Calculations with LDA, run in CP2K, can tell us at which pressure the maximum atomic spin moment of Fe6TeSe5 (R32) comes to 2.92 μB, within a tolerance of 0.02 μB. The atomic positions and cell shapes come from an earlier relaxation with PBE, a different method from the one used for the values themselves. Only the following settings can be computed: 0, 2, 4 and 8 GPa.

The search opens at 4 GPa, with a result of 2.77 μB. Since the result lies below the target and one run says nothing about the trend, a second run follows at 2 GPa. The result is 2.85 μB. Following a straight line through the latest two runs leads to roughly 0.3 GPa. At 0 GPa, the closest setting, the value is 2.92 μB. This is close enough to the target of 2.92 μB, so the search stops after three runs.